For Si3CO8 (C2/m), we want the pressure at which its minimum direct gap equals 3.094 eV within 0.020 eV. Runs with optB86b-vdW in VASP 6.6.1 settle this. The geometries were not relaxed in this step, but earlier with PBE. Calculations were possible only at 0, 4, 8 and 12 GPa.

We start at 0 GPa, which gives 3.297 eV. Our first run used the outermost setting there is, and the value it gave is too high. That leaves just one side to explore, so we move on to 8 GPa, which yields 3.147 eV. From the last two runs, a linear estimate gives about 10.8 GPa. We take the nearest available setting, 12 GPa, and obtain 3.043 eV. Between the neighbouring settings 8 GPa and 12 GPa, the result passes from one side of 3.094 eV to the other, yet neither value is within the tolerance. We therefore keep 12 GPa, which gives 3.043 eV. A straight line through the two results suggests that the target would be met at about 10.0 GPa.